The question is at which thickness of a film with (110) faces the mean nearest-neighbour distance of AlSb (zinc blende) reaches 2.6827 Å, within 0.0010 Å. Calculations with PBE in GPAW provide the answer. Calculations are available only at 4.4, 8.8, 13.2 and 17.6 Å, so the search is confined to these settings.

The search begins at 13.2 Å, where the value is 2.6804 Å.
Since the value falls short of the target and one run gives no indication of direction, the next calculation is placed at 17.6 Å, yielding 2.6829 Å.
That result falls within the tolerance, which brought the search to an end.